## Finding the biaxial strain in the (0001) plane that gives GeTe (R3m) the wanted volume per atom

The question is simple to state: what biaxial strain in the (0001) plane gives GeTe (R3m) a volume per atom of 25.960 Å³, to within 0.030 Å³? Calculations with PBEsol in VASP 6.6.1 provide the answer. The settings at which I am able to carry out runs are -2.4, -1.6, -0.8 and 0 %.

At 0 % the calculation gives 26.179 Å³.

My result is too high at this point. Since stretching a crystal usually gives it more volume, the next setting should be −0.8 %. It gives 25.952 Å³.

That is close enough to the target of 25.960 Å³, and I stop after two runs.